### Dependence of the band gap of Sb2S3 (C2/m) on share of Sb replaced by Bi

Calculations with HSE06@PBE, carried out in GPAW 26.7.0, are used to find the share of Sb replaced by Bi that brings the band gap of Sb2S3 (C2/m) to 1.358 eV, within 0.020 eV. Relaxed structures served as input, obtained beforehand with r2SCAN+D3(BJ). The data cover the settings 0, 25, 50, 75 and 100 % and no others.

The search begins at 75 %, with a result of 1.500 eV. Since one run cannot show the direction, a second is made at 50 % after this high value. It returns 1.510 eV.

Going the other way, to 100 %, gives 1.359 eV. The search is complete after three runs, since the result lies within the tolerance.